### Search among crystals of space group I-42d for a target lattice parameter c

It is to be determined which of 14 crystals of space group I-42d reaches a lattice parameter c of 11.99 Å, with a tolerance of 0.06 Å. The calculations are run one candidate at a time in the unnamed code, with r2SCAN+D4.

The candidates are listed with their known mean atomic mass.

| candidate | mean atomic mass (u) |
|---|---|
| Ga2SiS | 49.9 |
| Hg2SeS | 128.1 |
| LiGaS2 | 35.2 |
| LiGaSe2 | 58.7 |
| AlAgSe2 | 73.2 |
| GaCuSe2 | 72.8 |
| GaAuS2 | 82.7 |
| AlGaBi2 | 128.7 |
| Mg2SeS | 39.9 |
| InAgSe2 | 95.2 |
| Cd2SeS | 84.0 |
| InCuSe2 | 84.1 |
| GaAlP2 | 39.7 |
| Zn2SeS | 60.4 |

Among crystals of space group I-42d, a higher mean atomic mass has mostly been found together with a larger lattice parameter c in earlier results. The choice of the next candidate was guided by this.

1. The first candidate is InAgSe2, for which 11.82 Å is obtained.
2. With the result below the target, Hg2SeS is calculated next, as its mean atomic mass of 128.1 u is higher. This yields 12.05 Å.

Since the result lies within the tolerance of the target, the search among the crystals is ended here, after two runs.